### Among crystals that contain tungsten: finding a crystal with a given formation energy

The question was which of 13 crystals that contain tungsten had a formation energy of −0.4118 eV/atom, within 0.0500 eV/atom. We calculated the formation energy one candidate at a time, with PBEsol in VASP.

The table shows the volume per atom of the candidates, as found in earlier calculations.

```
candidate   structure  volume per atom (Å³)
AlW              Cmmm                  15.1
Al3Ga3WO12         R3                   9.6
Ti3Al6Ni2W       P2/m                  14.4
TaW3C2N2         Pmm2                  10.3
W2S5O          I4/mmm                  22.7
WSO              Cmmm                  14.1
W2MoN3             R3                  11.6
Ta2W2Si3Ge       Pmm2                  15.3
CoPtW6         P4/mmm                  14.9
VW           I4_1/amd                  14.4
W3Mo            Pm-3n                  15.9
HfW5CN5          P3m1                  10.6
Ta2NbW3          Cmmm                  16.5
```

Among crystals that contain tungsten, a larger volume per atom had mostly gone with a higher formation energy in earlier results. We used this to choose.

The first candidate was AlW. Its formation energy came out as 0.0171 eV/atom. Too high. The next candidate needed a smaller volume per atom. WSO had 14.1 Å³ and gave −1.0997 eV/atom. A linear estimate placed the target at a volume per atom of about 14.7 Å³. Among the remaining crystals, CoPtW6 was closest at 14.9 Å³. It came out at 0.1182 eV/atom. Above the target. A crystal with a smaller volume per atom was needed. We took Ti3Al6Ni2W (14.4 Å³), which gave −0.3974 eV/atom. This was the one. It met the target of −0.4118 eV/atom, and the search ended after four runs.